Using VASP with rev-vdW-DF2, runs for InSe (R3m) at different values of biaxial strain in the (10-10) plane are made until the strain normal to the plane comes within 0.100 % of 0.732 %. We can run at -2.4, -1.2, +1.2 and +2.4 %, with nothing in between.

A first run is made at −2.4 % and gives 1.460 %.
With the value too high and the fact that a crystal that is stretched in a plane usually gets thinner across it, −1.2 % is the next setting to run. It yields 0.691 %.
This meets the tolerance. Search finished.
An exact 0.732 % would lie at roughly −1.26 %, by interpolation between the runs.